### Screening crystals that contain lithium for a target electronic permittivity

Using VASP with PBE, the workflow calculates the electronic permittivity of 14 crystals that contain lithium one by one until it finds a value of 3.369, within 0.100.

Each candidate's band gap has been calculated before, and the table below summarizes these results.

| candidate | structure | band gap (eV) |
|---|---|---|
| Na7LiO4 | P-43m | 2.083 |
| LiAlO2 | P6_3/mmc | 3.916 |
| LiGaC | P6_3/mmc | 1.092 |
| NaLiCO3 | C2/m | 4.205 |
| RbLiSO4 | P6_3 | 5.334 |
| Na5Li3O4 | P-43m | 2.615 |
| Li7AgO4 | P-43m | 2.409 |
| LiNO3 | R3m | 2.550 |
| LiGaO2 | P6_3/mmc | 2.650 |
| Li6BrClO2 | P4/mmm | 4.609 |
| NaLi2C3N3O3 | Cm | 4.659 |
| CsLiSO4 | P6_3 | 5.422 |
| Li2TaNbO6 | P4/m | 2.032 |
| LiC | Immm | 3.296 |

Since, among crystals that contain lithium, the electronic permittivity has mostly been lower where the band gap is larger, the workflow takes this into account when choosing the next candidate. Starting the search, LiGaO2 is calculated first and gives 3.572. This is too high, so the next candidate should have a larger band gap. The choice is LiC, whose band gap is 3.296 eV, and it gives 3.309. The result matches the target of 3.369 within the tolerance, so the search stops with this crystal.